Using optB86b-vdW in VASP 6.6.1, I searched 8 crystals of space group Amm2 for an effective hole mass of 0.59 mₑ, within 0.04 mₑ, one calculation at a time. The structures themselves come from an earlier relaxation with PBEsol.

The table below lists the minimum direct gap for every candidate, taken from earlier calculations.

| candidate | minimum direct gap (eV) |
|---|---|
| HfTiPb2O6 | 2.272 |
| Ca2ZrGeO6 | 3.321 |
| Si7Ge | 0.647 |
| Sr2ZrGeO6 | 2.801 |
| ZrTiPb2O6 | 2.234 |
| Ba2ZrGeO6 | 2.540 |
| ZrGePb2O6 | 2.508 |
| BaSrZr2O6 | 3.580 |

In earlier results for crystals of space group Amm2, a larger minimum direct gap is mostly paired with a larger effective hole mass. I used that pattern to decide which candidate to try.

I began with Sr2ZrGeO6 and got 1.47 mₑ. The value is too high, so the next candidate has a smaller minimum direct gap: Si7Ge, at 0.647 eV, giving 0.21 mₑ. The result is below the target, so I picked ZrTiPb2O6, whose minimum direct gap is larger at 2.234 eV. It gives 0.56 mₑ. That meets the target of 0.59 mₑ, so this crystal is the one.